### Minimum direct gap of HfTi3O8 (Immm) as a function of biaxial strain in the (001) plane

At which biaxial strain in the (001) plane does the minimum direct gap of HfTi3O8 (Immm) come to 3.686 eV, within a tolerance of 0.006 eV? This is established through calculations with HSE06 using VASP. The calculations rest on crystal structures obtained beforehand by relaxation with PBEsol. Only the settings 0, +0.75, +1.5 and +2.25 % are accessible to calculation.

The first run, at 0 %, gives 3.722 eV.

Because the initial run employed an extreme setting and its result exceeded the target, the search can continue in one direction only. The setting +0.75 % is taken next and yields 3.683 eV. With this result the target of 3.686 eV is met within the tolerance, and the search is complete.